## Identifying a crystal of suitable band gap among crystals that contain nitrogen

The task is to identify which of 12 crystals that contain nitrogen reaches a band gap of 2.753 eV within 0.200 eV. Calculations with LDA in FLEUR MaX-R8.1 treat one candidate at a time. Structural relaxation preceded these calculations and was performed with r2SCAN+rVV10.

The table below lists each candidate together with its mean atomic mass, which is known beforehand.

```
candidate         mean atomic mass (u)
BN (zinc blende)                 12.41
BN (NiAs type)                   12.41
B2PN (P-6m2)                     16.65
InB2N3 (Fmm2)                    29.74
GaBPN (P3m1)                     31.38
InBN2 (P-6m2)                    38.41
InBN2 (P3m1)                     38.41
GaBN2 (P3m1)                     27.14
Ga3SbN2 (P3m1)                   59.82
AlB2N3 (Cm)                      15.10
ZnSiN2 (P-6m2)                   30.37
BN (wurtzite)                    12.41
```

Within crystals that contain nitrogen, earlier results link a higher mean atomic mass to a smaller value of band gap in most cases. The candidates are chosen accordingly.

The search starts with GaBN2, whose band gap comes out as 0.894 eV.

This result is too low, so the next candidate has a lower mean atomic mass: BN (zinc blende), with 12.41 u. It gives 4.348 eV.

The last two results, joined by a straight line, point to a mean atomic mass of about 19.21 u. B2PN, with 16.65 u, is the closest remaining candidate and gives 0.380 eV.

From a linear estimate, the target corresponds to a mean atomic mass of about 14.11 u. The search continues with AlB2N3, whose mean atomic mass of 15.10 u is nearest, and obtains 2.642 eV.

The crystal therefore meets the requirement, and no further candidate is examined.